The question is at which share of Te replaced by S the mean nearest-neighbour distance of WMoTe4 (single layer) reaches 2.5907 Å, within 0.0200 Å. Calculations with PBE in GPAW 26.7.0 answer it. Calculations can be performed at 0, 25, 50, 75 and 100 % and at no other setting.

The search starts at 0 %. The result is 2.7483 Å.

Step one took the extreme setting. The value came out too high. This leaves settings on a single side. 50 % is chosen next. The result is 2.5419 Å.

One result is above the target and one below, at 0 % and 50 %. The next setting, 25 %, lies between them. It gives 2.5964 Å.

The setting 25 % gives 2.5964 Å. The target is met after three runs.

The following table gives every run described so far. The rows follow the order in which the runs were made.

| share replaced (%) | mean nearest-neighbour distance (Å) |
|---|---|
| 0 | 2.7483 |
| 50 | 2.5419 |
| 25 | 2.5964 |